Using PBE in VASP, we looked for the pressure at which the mean nearest-neighbour distance of Al3Ga3AsP5 (P1) comes to 2.3838 Å, allowing a deviation of 0.0010 Å. Calculations are available only at 0, 0.5, 1, 1.5 and 2 GPa, so the answer is limited to these settings.

Starting at 0 GPa, we obtain 2.3887 Å.

It is known that pressure usually brings the atoms closer together. As the value so far is too high, the search turned to 0.5 GPa, where the result was 2.3837 Å. With this the target of 2.3838 Å is met within the tolerance, and the search is complete.